## Search for the biaxial strain in the (001) plane that gives Ga2InSbAs2 (Imm2) a target volume per atom

At which biaxial strain in the (001) plane does Ga2InSbAs2 (Imm2) have a volume per atom of 25.15 Å³? A deviation of up to 0.05 Å³ is accepted. The search uses LDA calculations run in CP2K 2026.2. Only the settings -2, -1, 0, +1 and +2 % are available for runs.

The first setting is +2 %. It yields 26.24 Å³.
The last result was too high. It follows from physics that stretching a crystal usually gives it more volume. The search accordingly proceeds to +1 %. The run gives 25.98 Å³.
A straight line through the last two runs reaches the target at about −2.2 %. The nearest available setting is −2 %. It gives 25.17 Å³.
The target of 25.15 Å³ is met within the tolerance. The search stops here.